### Search over biaxial strain in the (001) plane for a prescribed band gap of SrSnO3 (P4/mbm)

At which biaxial strain in the (001) plane does SrSnO3 (P4/mbm) attain a band gap of 1.227 eV, within a tolerance of 0.020 eV? Calculations with PBEsol+D3 in SIESTA are used to answer this. The atomic positions and cell parameters were fixed at the result of a preceding relaxation with PBE. The set of admissible settings is restricted to -0.8, 0, +0.8 and +1.6 %.

Starting at 0 %, the value obtained is 1.160 eV. As the value is too low and its dependence on the setting is not yet known, the next run is made at -0.8 %, with the result 1.278 eV. No available setting reproduces 1.227 eV within the tolerance. The neighbouring settings -0.8 % and 0 % bracket the target, and the better of them, -0.8 %, gives 1.278 eV. A straight line through both results reaches the target at approximately -0.45 %.